**Searching crystals of space group Pmm2 for a chosen mean nearest-neighbour distance**

Goal: among 11 crystals of space group Pmm2, find one whose mean nearest-neighbour distance is 2.143 Å within 0.020 Å. Method: PBEsol calculations in VASP 6.6.1, one candidate after another.

For every candidate, the mean atomic mass is already known. It is listed in the table below.

| candidate | mean atomic mass (u) |
|---|---|
| AlInBiAs | 106.4 |
| Ba2TiPbO6 | 62.6 |
| YSc3AlInN6 | 37.5 |
| TaNb2MoAs4 | 95.3 |
| HfW3Si4 | 105.3 |
| FeCo2Pt | 92.2 |
| CrW2MoO12 | 44.2 |
| CuRu3 | 91.7 |
| Ta3NbCr2C6 | 67.7 |
| Cd4Te2SeS | 102.0 |
| GaSbAsP | 74.3 |

For crystals of space group Pmm2, earlier results give a useful rule: when the mean atomic mass is higher, the mean nearest-neighbour distance is mostly larger too. The choice below follows this rule. Candidate 1 is CuRu3, with a calculated mean nearest-neighbour distance of 2.574 Å. The value exceeds the target, so a crystal with a lower mean atomic mass comes next. For CrW2MoO12, with 44.2 u, the result is 1.780 Å. Linear estimate from the last two results: mean atomic mass about 65.9 u. The nearest remaining candidate, Ta3NbCr2C6 at 67.7 u, gives 2.145 Å. This result is within the tolerance, so this is the crystal being sought.